Which of 9 crystals that contain magnesium has a formation energy of -0.49 eV/atom, within 0.04 eV/atom? The formation energy is calculated with PET-MAD-S 1.6 in UPET 0.3.1, one candidate at a time.

Earlier calculations give the mean nearest-neighbour distance of each candidate:

| candidate | structure | mean nearest-neighbour distance (Å) |
|---|---|---|
| MgZnTeSe | Pmm2 | 2.562 |
| MgSn2P2 | R-3m | 2.684 |
| MgZn3S4 | Amm2 | 2.347 |
| Mg4CdSe5 | R3m | 2.583 |
| MgInTe2I | P2/m | 2.877 |
| MgCuAsCl | I-4m2 | 2.539 |
| Mg10AlIn3 | Cm | 2.911 |
| MgHf3N4 | Pm-3m | 2.243 |
| Mg2Zn3Cd2HgTe8 | Cm | 2.703 |

Earlier results for crystals that contain magnesium show that those with a larger mean nearest-neighbour distance mostly have a higher formation energy. This guides the choice of the next candidate.

For the first candidate, Mg10AlIn3, the result is -0.10 eV/atom. The result is too high. With a smaller mean nearest-neighbour distance of 2.703 Å, Mg2Zn3Cd2HgTe8 is next and gives -0.66 eV/atom. Below the target: the next choice is MgInTe2I, with a larger mean nearest-neighbour distance of 2.877 Å, giving -0.61 eV/atom. The search ends without a match. From the results so far and the rule that guided the search, the wanted crystal should have a mean nearest-neighbour distance between 2.877 Å and 2.911 Å. None of the untried candidates falls in that range. The closest result is that of MgInTe2I, with -0.61 eV/atom.